**Search over biaxial strain in the (100) plane for a target mean nearest-neighbour distance in Y2ScInN4 (C2/m)**

Calculations with PBE in VASP 6.6.1 serve to locate the biaxial strain in the (100) plane at which Y2ScInN4 (C2/m) reaches a mean nearest-neighbour distance of 2.3521 Å, within 0.0020 Å. The available settings were limited to -1, 0, +1 and +2 %.

The first run, at -1 %, gives 2.3334 Å.

The value so far is too low. Since stretching a crystal usually moves its atoms apart, the next setting is 0 %, which gives 2.3451 Å.

According to a straight line through the two latest runs, the target should be met near +0.6 %. The nearest setting, +1 %, gives 2.3568 Å.

No available setting reaches the target of 2.3521 Å within the tolerance. It lies between the results for the neighbouring settings 0 % and +1 %, but neither comes close enough. The closest is +1 %, with 2.3568 Å, and a straight line between the two results reaches 2.3521 Å at about +0.6 %.